We now ask at which biaxial strain in the (001) plane the density of NiB (Cmcm) reaches 6.974 g/cm³, to within 0.010 g/cm³, and we answer this with calculations using rev-vdW-DF2 in VASP 6.6.1. In answering this, we are restricted to the settings at which a run can be made, namely 0, +1, +2 and +3 %.

The first run, at 0 %, gives 7.210 g/cm³. To correct a value that is too high, we use the fact that stretching a crystal usually lowers its density. It points to +2 % as the next setting, for which we find 7.055 g/cm³. The straight line through the two most recent runs crosses the target at about +3.0 %. Taking the closest available setting, +3 %, we find 6.981 g/cm³. The result therefore lies close enough to the target of 6.974 g/cm³, and we stop after three runs.